### Finding the biaxial strain in the (001) plane that gives ZrTi3O8 (C2/m) a wanted band gap

Question: at what biaxial strain in the (001) plane is the band gap of ZrTi3O8 (C2/m) equal to 1.880 eV, within 0.007 eV? Method: LDA calculations with VASP 6.6.1. The choice is limited to -2, -1, 0, +1 and +2 %, the only settings at which runs can be made.

The search begins at -2 %, which gives 2.004 eV. The first result, taken at an end of the range, was too high. That leaves settings on one side only, so we go on with -1 %, which yields 1.939 eV. Draw a straight line through the last two results: it hits the target near -0.1 %. The nearest setting we can use is 0 %, and it gives 1.916 eV.

A linear estimate from the last two runs points to about +1.6 %, so we run at +2 %, the closest setting, and get 1.857 eV. From the last two runs, a linear estimate puts the target at about +1.2 %. At +1 %, the nearest available setting, the result is 1.879 eV. That is close enough to the target of 1.880 eV, and we are done after five runs.